**Finding a target density among crystals of space group P-43m that contain germanium**

Calculations in the unnamed plane-wave code with HSE06 give the density of one candidate at a time. The search covers 11 crystals of space group P-43m that contain germanium. The target is 7.554 g/cm³, within 0.200 g/cm³.

Each candidate comes with a known mean atomic mass:

```
candidate    mean atomic mass (u)
ZrTi3Ni4Ge4                  63.3
Si3Ge4Sn                     61.7
Ti4NiPt3Ge4                  93.8
Ti4Ni3PtGe4                  71.1
Ti4PdPt3Ge4                  97.8
SiGe4Sn3                     84.3
Zr3TiNi4Ge4                  70.6
Pt4Si5Ge3                    94.9
Hf4PdPt3Ge4                 141.3
Zr4PdPt3Ge4                 112.3
Pt4Si3Ge5                   102.3
```

The choice is guided by earlier results. In crystals of space group P-43m that contain germanium, a higher mean atomic mass mostly comes with a higher density.

Candidate one is Hf4PdPt3Ge4. Its calculated density is 12.254 g/cm³. That is too high. So a crystal with a lower mean atomic mass comes next: Ti4NiPt3Ge4, whose mean atomic mass is 93.8 u. It gives 9.315 g/cm³. A straight line through the last two results puts the target at a mean atomic mass of about 65.3 u. Of those left, ZrTi3Ni4Ge4 comes nearest, at 63.3 u. It gives 6.927 g/cm³. By a straight line through the last two points, the target needs a mean atomic mass near 71.3 u. Ti4Ni3PtGe4 is closest, at 71.1 u, and gives 7.671 g/cm³. Close enough. This is the crystal with a result near 7.554 g/cm³, and no more candidates are needed.